Search over 9 films with (100) faces for a density of states near the Fermi level of 0.144 states/eV per atom, to within 0.020 states/eV per atom. Calculations: r2SCAN in GPAW, one crystal at a time. Table of mean nearest-neighbour distances for the candidates, taken from earlier calculations:

| candidate | crystal structure | film | mean nearest-neighbour distance (Å) |
|---|---|---|---|
| TiCoSiGe(100) | Pmn2_1 | 7.6 Å | 2.37 |
| Pt2SiGe(100) | Pmn2_1 | 3.6 Å | 2.44 |
| HfVSi(100) | P4/nmm | 7.2 Å | 2.56 |
| YRh2Si2(100) | I4/mmm | 6.0 Å | 2.49 |
| NaAlGe(100) | P4/nmm | 10.4 Å | 2.74 |
| NaAlSi(100) | P4/nmm | 6.2 Å | 2.71 |
| CaPd2Ge2(100) | I4/mmm | 6.4 Å | 2.58 |
| Cu2Pt(100) | I4/mmm | 5.5 Å | 2.51 |
| Ti2SiGe(100) | Pmn2_1 | 9.2 Å | 2.50 |

In earlier results for films with (100) faces, a lower density of states near the Fermi level was mostly found together with a larger mean nearest-neighbour distance. This steers the choice. Started with NaAlSi(100). Its density of states near the Fermi level comes out at 0.294 states/eV per atom. Too high, so next a crystal with a larger mean nearest-neighbour distance: NaAlGe(100) (mean nearest-neighbour distance 2.74 Å), which gives 0.146 states/eV per atom. This crystal meets the target of 0.144 states/eV per atom. Search ended after two runs.